Finding a crystal with a target electron affinity among films that contain lithium

The task is to pick out, from 12 films that contain lithium, one that has an electron affinity of 1.89 eV within 0.10 eV. We calculate the electron affinity for a single candidate at a time with PBEsol, run in ABINIT.

The table below lists the band gap of all candidates, taken from calculations done earlier.

```
candidate      crystal structure    film  band gap (eV)
LiAuF6(10-10)                R-3   4.3 Å           0.35
LiSi2N3(110)              Cmc2_1  13.8 Å           3.72
Li3N(10-10)               P6/mmm   9.4 Å           0.92
Li3P(10-10)             P6_3/mmc   7.3 Å           0.49
Li2O(111)           antifluorite   7.9 Å           3.04
LiNbO3(11-20)                R3c  10.3 Å           3.12
LiVF4(110)                I4_1/a   6.9 Å           0.72
LiAlS2(11-20)               P3m1  11.3 Å           2.36
LiAlO2(11-20)               R-3m   8.4 Å           3.53
Li4PCl(11-20)               R-3m   4.2 Å           1.66
LiGaO2(001)             P4_12_12   9.6 Å           2.70
Li2Se(111)          antifluorite   6.9 Å           3.19
```

A helpful pattern comes from earlier results for films that contain lithium: when the band gap is larger, the electron affinity is mostly smaller. We use this to decide where to look.

1. For Li4PCl(11-20), the first candidate, the result is 2.21 eV.
2. The result is too high. Following our rule, we turn to LiAlS2(11-20), which has a larger band gap of 2.36 eV, and obtain 3.71 eV.
3. Contrary to the rule, LiAlS2(11-20) takes us further from the target. Clearly the band gap alone does not decide the outcome, so we carry on. To bring the value down toward the target, we pick a crystal with a larger band gap, namely LiSi2N3(110) with 3.72 eV. It yields 1.90 eV.

Since this result falls within the tolerance, we have found the crystal that matches 1.89 eV, after three runs.